Search for a target band gap among crystals that contain aluminium

For 14 crystals that contain aluminium, the question is which one reaches a band gap of 5.71 eV within 0.20 eV. One candidate after another is calculated with PBE0@PBE, using GPAW. The calculations start from structures previously relaxed with PBE. Known values of the mean atomic mass for all candidates appear in the table below.

```
candidate            mean atomic mass (u)
AlGaSe3 (C2/m)                       66.7
AlGaO3 (R3c)                         28.9
AlGaB2N4 (P3m1)                      21.8
Al2O3 (R-3)                          20.4
AlGaSbAs (R3m)                       73.3
Al2GaB3P3N3 (P31m)                   24.3
Al2CdTe4 (I-4)                       96.7
AlIn3N4 (Pm)                         53.4
LiHf2AlO6 (Pmm2)                     48.7
Al2Ga2InAs4P (Cm)                    63.9
Al4Bi3AsO12 (R3m)                    50.1
Zn3AlGa2In3O12 (Cm)                  42.8
AlGa3P4 (P-43m)                      45.0
CaLaAlO4 (I4mm)                      38.6
```

Previous results show a trend within crystals that contain aluminium: a higher mean atomic mass mostly goes with a smaller band gap. The search uses this to choose.

The first candidate is AlGaO3, with a calculated band gap of 6.05 eV.

The value is above the target. Moving to a higher mean atomic mass, the search turns to CaLaAlO4 (38.6 u), which gives 5.67 eV.

With this value inside the tolerance, the search is complete after two runs.